**Finding the strain along [100] under uniaxial stress that gives W3Mo5 (Cmm2) a set mean nearest-neighbour distance**

We sought the strain along [100] under uniaxial stress at which the mean nearest-neighbour distance of W3Mo5 (Cmm2) reached 2.744 Å to within 0.001 Å, using EAM calculations in LAMMPS. The available runs covered 0, +1.2, +2.4 and +3.6 % and no other settings.

We started at 0 %, which gave 2.734 Å.

The value was too low. Since stretching a crystal usually moves its atoms apart, the next run used +1.2 %, which gave 2.739 Å.

From a straight line through the last two points, the target lay at about +2.4 %. The run at +2.4 %, the nearest setting, gave 2.744 Å.

This was within the tolerance, and the search ended after three runs.